# Target formation energy among crystals that contain indium

The search covers 15 crystals that contain indium, with a target formation energy of -0.48 eV/atom and a tolerance of 0.04 eV/atom. The formation energy of one candidate at a time is calculated with LDA in VASP. For each candidate, the volume per atom from previous calculations is given in the table below.

| candidate | structure | volume per atom (Å³) |
|---|---|---|
| In2TeN | Ama2 | 25.5 |
| In2Au | antifluorite | 22.6 |
| GaInAs2 | P3m1 | 24.8 |
| In2AgSn | Cmmm | 22.5 |
| GaIn5N6 | P31m | 14.4 |
| In3Ir | P4_2/mnm | 21.6 |
| Zr3Ga3In2 | P-6m2 | 19.7 |
| In6AsP5 | P-4m2 | 25.2 |
| Al3InN4 | Pm-3m | 9.4 |
| Al2InBP4 | R3m | 19.0 |
| Al2InAsP2 | P3m1 | 22.4 |
| InPd2 | P6_3/mmc | 15.9 |
| Al2InBSb4 | Pm | 26.7 |
| GaIn3P4 | P-43m | 23.4 |
| InPb2PO6 | P4/mmm | 12.1 |

The choice of candidates follows a trend seen in earlier results for crystals that contain indium, where a larger volume per atom mostly goes with a higher formation energy. First, In6AsP5 is calculated. Its formation energy is -0.21 eV/atom. Too high. Moving to a smaller volume per atom, the next candidate is In2AgSn (22.5 Å³), with a result of 0.08 eV/atom. For In2AgSn, the result departed from the target, in contrast to the expected trend. This shows that the volume per atom alone does not decide the result. The search continues. With the result too high, the search turns to a smaller volume per atom. InPd2, with 15.9 Å³, gives -0.50 eV/atom. InPd2 meets the target with -0.50 eV/atom, after three runs.